The question is which strain along [001] under uniaxial stress brings the density of ZnAl4Pt (I422) to 6.61 g/cm³, within 0.01 g/cm³. It is answered by LDA calculations carried out with VASP. Runs are available at -1.6, -0.8, 0, +0.8 and +1.6 % and at no intermediate or further settings.

The run at -0.8 % is the first and gives 6.59 g/cm³.

It is known that stretching a crystal usually lowers its density. With the current value too low, this points to -1.6 % as the next setting. The run gave 6.61 g/cm³. This is sufficiently close to the target of 6.61 g/cm³, so the search ends after two runs.